# ZnO2 (Pa-3): finding the biaxial strain in the (001) plane that gives a chosen band gap

At which biaxial strain in the (001) plane does the band gap of ZnO2 (Pa-3) come to 1.983 eV, within 0.008 eV? I answered this with PBEsol calculations in VASP. The available settings are 0, +1, +2 and +3 %. No runs are possible between or beyond these values.

I started at 0 %, which gave 2.152 eV. The first run, made at the limit of the available settings, produced a value that was too high. All remaining candidates therefore lay on one side of it, and of these I took +1 %, which gave 2.090 eV.

Drawing a straight line through the last two results, I expected the target near +2.7 %. The closest setting I could use was +3 %, which gave 1.986 eV. Since this lies within the tolerance, no further runs were needed. The search took three runs in total.